We ask at which share of N replaced by C the volume per atom of Nb4N3 (I4/mmm) reaches 11.59 Å³, within 0.04 Å³. LDA calculations in VASP answer this. Calculations are available only at 0, 16.7, 50, 83.3 and 100 %.

We start at 50 %. This gives 11.85 Å³. The value lies above the target. A second run, at 16.7 %, gives 11.61 Å³ and shows the direction. The tolerance is met, and the search ends here.